**Setting the mean nearest-neighbour distance of Ta5NbN6 (Cm) by adjusting the pressure**

The aim is to find the pressure giving Ta5NbN6 (Cm) a mean nearest-neighbour distance of 2.0760 Å, accurate to 0.0020 Å. Each run is a PET-MAD-S 1.6 calculation in UPET 0.3.1. Any answer must be taken from the settings that can actually be run, which are 0, 5, 10 and 20 GPa.

A first calculation at 20 GPa yields 2.0396 Å. The current value is too low. It is known that pressure usually brings the atoms closer together, so 5 GPa is the sensible next step. The run at 5 GPa gives 2.0651 Å.

The linear estimate based on the last two results is about -1.4 GPa, so the next run is at 0 GPa, the nearest available setting. It gives 2.0750 Å. The result lies within the tolerance, which ends the search after three runs.